The task in this entry is to find, among 12 films with (10-10) faces, one whose ionisation energy is 5.0 eV within 0.1 eV. Each candidate is calculated separately with PBE in Quantum ESPRESSO.

The following table collects the band gaps of the candidates, taken from earlier calculations.

| candidate | crystal structure | film | band gap (eV) |
|---|---|---|---|
| ScGa3N4(10-10) | – | 11 Å, Sc at the surface | 1.3 |
| ScInO3(10-10) | P6_3/mmc | 9.0 Å | 1.4 |
| Al5GaN6(10-10) | P31m | 14.1 Å | 2.9 |
| CsTlI2(10-10) | P-3m1 | 18.0 Å | 2.9 |
| MgO(10-10) | P6_3/mmc | 18.3 Å | 3.1 |
| Zn3Si2GeN6(10-10) | P31m | 14.0 Å | 0.5 |
| CdS(10-10) | P6_3mc | 3.6 Å | 1.8 |
| SiSnC2(10-10) | P6_3mc | 5.8 Å | 0.5 |
| K2PtF6(10-10) | P-3m1 | 5.1 Å | 2.4 |
| LiZnSb(10-10) | P6_3mc | 7.7 Å | 0.3 |
| Sc2InN3(10-10) | P-3m1 | 11.2 Å | 0.3 |
| SiC(10-10) | wurtzite | 8.0 Å, H-capped | 3.0 |

I choose candidates with the help of earlier results for films with (10-10) faces: in these, the band gap and the ionisation energy mostly rise together, so a larger band gap points to a higher ionisation energy. A first calculation, for K2PtF6(10-10), gives an ionisation energy of 5.6 eV. That is too high, so I turn to a crystal with a smaller band gap: CdS(10-10), whose band gap is 1.8 eV. It gives 5.8 eV. With CdS(10-10) the value moved the wrong way, which shows that band gap is not the only factor. I carry on. Since the result lies above the target, I choose a candidate with a smaller band gap. It is Zn3Si2GeN6(10-10) (0.5 eV), and the result is 5.0 eV. This is the crystal I was looking for.